### Dependence of the lattice parameter c of K2TaNbO6 (P4/mmm) on pressure

At which pressure does the lattice parameter c of K2TaNbO6 (P4/mmm) come to 7.859 Å, within 0.006 Å? The question is addressed by calculations with PET-MAD-S 1.6+D3(BJ), carried out in UPET 0.3.1. Because the runs were restricted to 0, 2, 4 and 8 GPa, intermediate settings are not considered here.

At 2 GPa, the initial calculation yields 7.944 Å.

Given that pressure usually shortens the lattice parameters, and that the present value is too high, the setting 8 GPa follows. Its result is 7.862 Å. The result is close enough to the target value of 7.859 Å, so the search ends after two runs.